# Selection by formation energy from crystals that contain molybdenum

Target: formation energy of 0.378 eV/atom (tolerance 0.090 eV/atom). Candidates: 11 crystals that contain molybdenum. Method: LDA, SIESTA, one candidate per run. The table lists the mean nearest-neighbour distance of every candidate, taken from earlier calculations.

```
candidate  structure  mean nearest-neighbour distance (Å)
TiWMo2Te8       P3m1                                 2.73
WMo             R-3m                                 2.68
Mo2GeC         P-6m2                                 2.29
Mo4TeSe6S         Pm                                 2.51
W3MoSe2S6       Imm2                                 2.41
Sr2CaMoO6      Fm-3m                                 2.12
WMoS6         P4/mmm                                 2.30
MoPbO4        I4_1/a                                 1.91
WMoSe2S2        P3m1                                 2.44
CoRu2Mo        P-6m2                                 2.55
MoSn2Se6         R-3                                 2.58
```

For crystals that contain molybdenum, earlier results indicate that the formation energy is mostly higher where the mean nearest-neighbour distance is larger. Candidates are selected accordingly.

Candidate 1: CoRu2Mo, result 0.131 eV/atom. This is too low, so a crystal with a larger mean nearest-neighbour distance is next: WMo, with 2.68 Å. It gives 0.409 eV/atom. The crystal sought has been found, after two runs.